Finding a crystal with a set band gap among crystals that contain tin

Among 9 crystals that contain tin, we looked for a band gap of 4.28 eV to within 0.20 eV, calculating one candidate at a time with HSEsol in VASP. Structure relaxation had been done in advance, with r2SCAN. The candidates and their already known mean atomic masses were as follows.

```
candidate	mean atomic mass (u)
Ba2TiSnS6 (P4mm)	63.36
SnSiO4 (Imm2)	35.13
Sc2GeSnO7 (Cm)	35.75
Cd2Sn2TeSe2S (Pmm2)	97.48
MgAl2SnO6 (R32)	29.30
BaSnS2 (P2_1/c)	80.04
K2SnCl6 (P2_1/c)	45.51
HfSnC2 (P-4m2)	80.31
Y4Hf2TiSnO14 (C2/m)	50.14
```

For crystals that contain tin, earlier results indicated that the band gap is mostly smaller where the mean atomic mass is higher. The choice was guided by this.

1. The search began with Cd2Sn2TeSe2S. Its band gap was 0.00 eV.
2. This was too low, so a crystal with a lower mean atomic mass came next: K2SnCl6, whose mean atomic mass is 45.51 u. It gave 4.19 eV.

The result was within the tolerance, and the search ended with this crystal.